Which of 13 crystals that contain indium has a maximum zone-centre phonon frequency without LO shift of 722.05 cm⁻¹, within 20.00 cm⁻¹? We calculate the maximum zone-centre phonon frequency without LO shift one candidate at a time with PET-MAD-S 1.6+D3(BJ) in UPET 0.3.1. For each candidate, the volume per atom is known from earlier calculations and appears below.

```
candidate           volume per atom (Å³)
GaInSeS (P-6m2)                   25.079
In10SbAsP8 (Pm)                   26.417
Ga3In2N5 (I-4m2)                  12.831
GaInO3 (Cmc2_1)                   12.335
In3SbSe4S2 (Cm)                   25.303
InB7N8 (Cm)                       11.589
Lu2ScInN4 (R3m)                   12.357
AlIn2AsP2 (Cm)                    24.368
GaInSe2 (R3m)                     26.740
Ga3In5Se6S2 (P3m1)                26.739
InTe (P6_3/mmc)                   35.422
GaIn2As2P (P-4m2)                 25.178
In4Te2SeS (P3m1)                  31.415
```

In earlier results for crystals that contain indium, volume per atom and maximum zone-centre phonon frequency without LO shift mostly move in opposite directions: a larger volume per atom tends to mean a lower maximum zone-centre phonon frequency without LO shift.

The search begins with InB7N8, which gives 1452.59 cm⁻¹. With the result above the target, the next choice is GaInSe2, which has a larger volume per atom of 26.740 Å³. Its result is 267.10 cm⁻¹. With the result below the target, the next choice is Ga3In2N5, which has a smaller volume per atom of 12.831 Å³. Its result is 675.55 cm⁻¹. The value falls short, so we look for a smaller volume per atom. GaInO3 has 12.335 Å³ and gives 723.64 cm⁻¹. With this result within the tolerance, we have found our crystal after four runs in total.